The search concerned Mg2In3Ag3 (P-6m2): at which biaxial strain in the (0001) plane would its mean nearest-neighbour distance be 2.9840 Å, within 0.0020 Å? It was carried out with PBE in GPAW 26.7.0. Calculations could be performed at -2.4, -1.2, 0, +1.2 and +2.4 %, and at these settings alone.

The value obtained in the first run, at 0 %, was 2.9919 Å. As the result lay above the target and the direction was not yet known, a second run was made at -1.2 %. This gave 3.0034 Å. A straight line through the two most recent runs met the target at roughly +0.8 %. Since +1.2 % was the nearest available setting, it was taken next. It gave 2.9848 Å. With this value inside the tolerance, the search was complete after three runs.